# Searching crystals that contain tantalum for a chosen density of states near the Fermi level

Among 8 crystals that contain tantalum, we look for one with a density of states near the Fermi level of 0.90 states/eV per atom, to within 0.02 states/eV per atom. Each candidate is calculated in turn with revPBE, using Quantum ESPRESSO. For the structures themselves we relied on a previous relaxation with LDA.

We already know the mean atomic mass of all candidates, as follows.

```
candidate   structure  mean atomic mass (u)
TaNbWMo3         Cmm2                   124
Ta2Nb2SiC3        R3m                    76
Zr2Ta2SiC3        R3m                    76
Ba2TaBiO6      P4/mmm                    76
TaNbAlMo3        Cmm2                    98
TiTaNbMo3        Cmm2                   102
TaNbNiMo3        Cmm2                   103
TaNbAgMo3        Cmm2                   112
```

Among crystals that contain tantalum, a higher mean atomic mass has mostly gone with a higher density of states near the Fermi level in earlier results. We use this to decide which candidate to try. For Ta2Nb2SiC3, the first candidate, the density of states near the Fermi level is 0.53 states/eV per atom. That is too low, so we turn to a crystal with a higher mean atomic mass: TiTaNbMo3, whose mean atomic mass is 102 u. It gives 0.90 states/eV per atom. So this is the crystal in question, and no further candidates need to be checked.